Which of 11 crystals that contain boron has a formation energy of -1.09 eV/atom, to within 0.06 eV/atom? To answer this, the formation energy is calculated candidate by candidate with PBE+D3(BJ), using VASP 6.6.1.

For each candidate, the mean nearest-neighbour distance is already known from previous calculations, as the table shows.

\begin{tabular}{lr}
\hline
candidate & mean nearest-neighbour distance (Å) \\
\hline
InB3N4 (P-6m2) & 1.70 \\
AlB7As8 (Pmm2) & 1.97 \\
AlB2N3 (P3m1) & 1.62 \\
B7SbN8 (Cm) & 1.49 \\
In2B4As3P3 (Amm2) & 2.06 \\
AlB7N8 (Cmm2) & 1.47 \\
BSbN2 (R3) & 1.61 \\
InBP2 (R3) & 2.05 \\
InBAsN (Cm) & 1.74 \\
Al4B4SbAs3N4 (P-6m2) & 1.90 \\
Al2B3PN4 (R3m) & 1.70 \\
\hline
\end{tabular}

The choice of candidate follows a trend seen in earlier results for crystals that contain boron: where the mean nearest-neighbour distance is larger, the formation energy is mostly higher as well. The first candidate is B7SbN8, for which the formation energy comes out as -0.91 eV/atom. The result is above the target, so we continue with AlB7N8, a candidate with a smaller mean nearest-neighbour distance (1.47 Å), and obtain -1.11 eV/atom. This crystal thus meets the target within the tolerance, which concludes the search after two runs.